**Finding the pressure that gives Se (P3_221) a chosen lattice parameter a**

This section describes how I searched for the pressure at which the lattice parameter a of Se (P3_221) equals 4.09 Å within 0.01 Å, with calculations at the PET-OMat-S+D3(BJ) level in UPET 0.3.1. Only 0, 0.5, 1 and 1.5 GPa can be used as settings.

Starting at 1.5 GPa, I obtain 4.06 Å. The value so far is too low. Since pressure usually shortens the lattice parameters, I moved to 0.5 GPa, which gave 4.13 Å.

Drawing a straight line through the two most recent results puts the target at roughly 1.07 GPa. The nearest setting I can use is 1 GPa. It gives 4.09 Å. That is close enough to the target of 4.09 Å, and no further runs were needed.